We want the in-plane stress of AlAs (zinc blende) to come to 0.996 GPa, within 0.100 GPa, by changing the biaxial strain in the (001) plane. Calculations with GFN1-xTB in tblite 0.8.0 show when it does. Only the settings -1.5, -0.75, +0.75 and +1.5 % are available for runs.

At −1.5 %, the first result is −1.261 GPa. Because more stretching needs more tensile stress, a value that is too low points to −0.75 %. That run gives −0.604 GPa. A linear estimate from the last two runs points to about +1.08 %, so we run at +0.75 %, the closest setting, and get 0.544 GPa. A straight line through the last two runs reaches the target at about +1.34 %. The nearest available setting is +1.5 %, which gives 1.042 GPa. This meets the target within the tolerance, and the search ends.